Which of the crystals that contain gallium has the elastic constant C12 we want

Among 10 crystals that contain gallium, I searched for one with an elastic constant C12 of 92.65 GPa, within 6.00 GPa. The calculations used r2SCAN+rVV10 in the unnamed code, one candidate per run. Earlier calculations give the formation energy of each candidate. Here they are:

| candidate | structure | formation energy (eV/atom) |
|---|---|---|
| GaInSe2 | P6_3mc | −0.64 |
| YGaInN3 | P3m1 | −0.68 |
| YGa2N3 | P-3m1 | −0.72 |
| GaBO3 | R-3c | −2.40 |
| Ga2In3P5 | I-4m2 | −0.39 |
| GaInS2 | P6_3mc | −0.76 |
| Ga2TeSe | P6_3mc | −0.51 |
| Ga2CoS4 | P-3m1 | −0.77 |
| AlGaCu2O4 | P-3m1 | −1.93 |
| ScAlGa2O6 | P-6m2 | −2.68 |

I went by a trend seen in earlier results for crystals that contain gallium. Those with a higher formation energy mostly have a lower elastic constant C12.

The search began with Ga2TeSe. That gives 22.85 GPa. The value is too low. Next came Ga2CoS4, with a lower formation energy of −0.77 eV/atom. That gives 55.59 GPa. This falls short. AlGaCu2O4 has a lower formation energy, −1.93 eV/atom, so I tried it next. It gives 89.58 GPa. This is the one. The search among the crystals stops here.